For ZnHgSeS (R3m), the volume per atom should reach 24.342 Å³, within 0.040 Å³. The task is to find the biaxial strain in the (0001) plane at which this happens. Each run is a PET-OMAD-S calculation in UPET. We were limited to runs at -1, 0, +1 and +2 %.

A first run is made at 0 %. It gives 23.741 Å³.

So far the result is too low. Since stretching a crystal usually gives it more volume, the next setting should be +1 %. The run with +1 % gives 24.034 Å³.

The last two runs define a straight line. This line reaches the target at roughly +2.1 %. The run at the nearest setting, +2 %, gives 24.327 Å³.

The target of 24.342 Å³ is met within the tolerance. The search took three runs.